### Search of crystals that contain rubidium for a crystal of given static permittivity

I search 14 crystals that contain rubidium for a static permittivity of 9.6 ± 0.2, calculating one candidate after another with PBEsol in VASP 6.6.1. For each candidate, the minimum direct gap is already known from earlier calculations:

\begin{tabular}{lrr}
\hline
candidate & structure & minimum direct gap (eV) \\
\hline
RbBr & CsCl type & 4.18 \\
Rb2MoO4 & spinel & 4.60 \\
CsRbMgSe2 & P-4m2 & 1.65 \\
RbAg2PS4 & I-42m & 1.72 \\
RbScO2 & R-3m & 3.60 \\
RbMgF3 & cubic perovskite & 7.32 \\
Rb2KTaO8 & I-42m & 3.33 \\
Rb2Pt3S4 & Fmmm & 1.45 \\
RbClO3 & P2\_1/m & 5.51 \\
RbInTe2 & I4/mcm & 1.30 \\
CsRbI2 & P4/mmm & 3.46 \\
RbTcO4 & I4\_1/a & 3.58 \\
CsRbI2 & P-3m1 & 3.78 \\
RbKS3 & Cmc2\_1 & 1.39 \\
\hline
\end{tabular}

Guide for the choice: in earlier results for crystals that contain rubidium, crystals with a larger minimum direct gap have mostly had a lower static permittivity.

Starting with RbInTe2, I obtain 10.9. Above the target, so the next candidate should have a larger minimum direct gap. RbAg2PS4, at 1.72 eV, gives 9.6. It matches the target of 9.6, and I stop after two runs.